At which pressure does the change in volume per atom of CaTiO3 (cubic perovskite) equal -6.06 %, within 0.30 %? Calculations with r2SCAN in GPAW settle it. The search is limited to 4, 8, 12 and 16 GPa. Runs cannot be made at any other setting.

At 8 GPa, the first calculation gives -3.72 %. That is too high. The direction is not yet known. A second run goes at 16 GPa. It gives -6.83 %. The target lies between the results at 8 GPa and 16 GPa. The next run is at 12 GPa, between them. It gives -5.34 %. No available setting reaches -6.06 % within the tolerance. The target lies between the results of 12 GPa and 16 GPa, which are neighbours. Of these, 12 GPa is closer, at -5.34 %. The line joining the two results meets the target at about 13.9 GPa.